Which crystal should we pick? The candidates are 8 films with (100) faces. The goal is an ionisation energy of 5.009 eV, within 0.080 eV. We compute the ionisation energy of each candidate separately, with PBEsol in VASP 6.6.1. The table below lists the band gap for each candidate. These values come from earlier calculations.

| candidate | crystal structure | film | band gap (eV) |
|---|---|---|---|
| Mg2SeS(100) | Pmmn | 3.8 Å | 1.9 |
| Ca4As2O(100) | I4/mmm | 4.5 Å | 1.1 |
| In3As2N(100) | Imm2 | 4.0 Å | 1.5 |
| SiGe2Sn(100) | Pmn2_1 | 8.2 Å, H-capped | 1.1 |
| RbTlO(100) | P4/nmm | 5.1 Å | 1.3 |
| LiInO2(100) | I4_1/amd | 8.7 Å | 1.9 |
| NaN3(100) | C2/m | 14.8 Å | 4.1 |
| NbAlO4(100) | C2/m | 17.4 Å | 3.2 |

In earlier results for films with (100) faces, band gap and ionisation energy mostly rise together. So we pick candidates by their band gap.

We begin with LiInO2(100). Its calculated ionisation energy is 5.574 eV. Above the target, so the next candidate should have a smaller band gap. RbTlO(100), at 1.3 eV, gives 3.690 eV. To bring the value up, the next candidate has a larger band gap: In3As2N(100) (1.5 eV). The result is 5.276 eV. So far, nothing fits. Our rule, applied to the results, narrows the band gap to the range from 1.3 eV to 1.5 eV. We have no untried crystal in that range. The best we found was In3As2N(100), at 5.276 eV.